This section determines the biaxial strain in the (0001) plane at which the maximum zone-centre phonon frequency without LO shift of ZnS (P6_3mc) equals 338.14 cm⁻¹ to within 1.00 cm⁻¹, using PBE calculations in VASP. Only the settings -4.5, -3, -1.5 and 0 % are accessible to the calculations.

The initial run is made at 0 % and yields 324.78 cm⁻¹. The search began at an extreme of the available settings. The value obtained there was too low, which leaves only settings on one side. Of these, -3 % is taken next and gives 338.29 cm⁻¹. The result is within the tolerance, so the search is complete after two runs. The setting at which the value would be exactly 338.14 cm⁻¹ is estimated by interpolation as about -2.97 %.